Determination of the biaxial strain in the (0001) plane at which InP (wurtzite) attains a prescribed density

For InP (wurtzite), the biaxial strain in the (0001) plane is sought at which the density equals 4.843 g/cm³ within a tolerance of 0.010 g/cm³. The calculations are done with PET-OMAD-S+D3(BJ) in UPET 0.3.1. Runs are possible at -2, -1, 0, +1 and +2 %, and at no intermediate or other setting.

A first run is made at -2 %. It gives 5.037 g/cm³. With the value too high, the choice of the next setting follows from physics: stretching a crystal usually lowers its density. The run at 0 % gives 4.904 g/cm³. A straight line through the last two runs reaches the target at about +0.9 %. The nearest available setting is +1 %, which gives 4.838 g/cm³. This result is acceptable within the tolerance, which ends the search.